I search for the biaxial strain in the (11-20) plane that gives Si2GeN4 (R3m) a band gap of 2.54 eV, within 0.03 eV. The runs use PBE in SIESTA. The structures come from an earlier relaxation with LDA, not with the method used here. The available runs cover 0, +1.2, +2.4 and +3.6 %, with nothing in between.

The first run, at 0 %, gives 2.66 eV.

The first run was made at an extreme of the available settings, and the value obtained was too high. Only the settings on one side therefore remain, and +1.2 % is taken next. It gives 2.56 eV.

That result is close enough to 2.54 eV, and the search ends after two runs.